Screening crystals of space group Fmmm that contain sulfur for a wanted band gap

Using HSE06 in VASP 6.6.1, we calculate the band gap of 8 crystals of space group Fmmm that contain sulfur one by one until one comes within 0.1 eV of 2.5 eV. Before these calculations, all structures were relaxed with r2SCAN.

We already have the mean atomic mass for each candidate, so we list it here:

| candidate | mean atomic mass (u) |
|---|---|
| GaInTeS | 86.05 |
| Ga2TeS | 74.78 |
| Rb2Ni3S4 | 52.81 |
| Al2TeS | 53.41 |
| GaTlTeS | 108.44 |
| Rb2Co3S4 | 52.89 |
| Hg2TeS | 140.21 |
| Rb2Pt3S4 | 98.27 |

To choose among the candidates, we lean on earlier results for crystals of space group Fmmm that contain sulfur. In those, a higher mean atomic mass mostly came with a smaller band gap.

1. The first candidate is GaInTeS, and its band gap comes out as 0.5 eV.
2. The result is below the target, so we move to a lower mean atomic mass and try Rb2Co3S4, at 52.89 u. It gives 2.5 eV.

This one is close enough to 2.5 eV: Rb2Co3S4 gives 2.5 eV. That makes two runs altogether.